# A step-by-step screen of crystals of space group P4/mmm that contain oxygen for a wanted elastic constant C44

The task is to pick out, from 12 crystals of space group P4/mmm that contain oxygen, one that has an elastic constant C44 of 77 GPa within 3 GPa. We calculate the elastic constant C44 for a single candidate at a time with MACE-MPA-0, run in MACE. The mean nearest-neighbour distance of each candidate is already known from earlier calculations, and the table below lists it.

```
candidate   mean nearest-neighbour distance (Å)
La3Al2RuO9                                2.065
RbLaSn2O6                                 2.218
BaAl2SnO6                                 2.051
SrNb2PbO6                                 2.210
InPbO2                                    2.564
Ba3ZnP2O                                  2.509
La2AlNiO6                                 2.070
AlFeBi2O6                                 2.069
LiTi2BiO6                                 2.090
SrCaTa2O6                                 2.182
Sr2HfTiO6                                 2.152
RuPbSO2                                   2.266
```

We can let earlier results guide the search. Among crystals of space group P4/mmm that contain oxygen, those with a larger mean nearest-neighbour distance have mostly shown a lower elastic constant C44.

We begin with AlFeBi2O6, whose elastic constant C44 comes out as 97 GPa.

Since the result is too high, the next candidate should have a larger mean nearest-neighbour distance. Sr2HfTiO6, at 2.152 Å, gives 92 GPa.

The result is too high. Following our rule, we turn to RbLaSn2O6, which has a larger mean nearest-neighbour distance of 2.218 Å, and obtain 77 GPa.

That is close enough to 77 GPa, which makes this crystal the one we wanted. We needed three runs to find it.